### Mg2CdFeO4 (P4/mmm): setting the volume per atom through the choice of pressure

The aim was a volume per atom of 11.065 Å³ for Mg2CdFeO4 (P4/mmm), to within 0.040 Å³, by adjusting the pressure. The calculations used PBEsol in the unnamed plane-wave code. Please keep in mind that only 0, 2.5, 5, 7.5 and 10 GPa can be computed. Intermediate settings are not accessible.

At 2.5 GPa, the calculation gives 11.284 Å³.
Because pressure lowers the volume per atom, and the current value is too high, the appropriate next step is 5 GPa. The run there gives 11.065 Å³.
This lies within the tolerance, so the search ends here.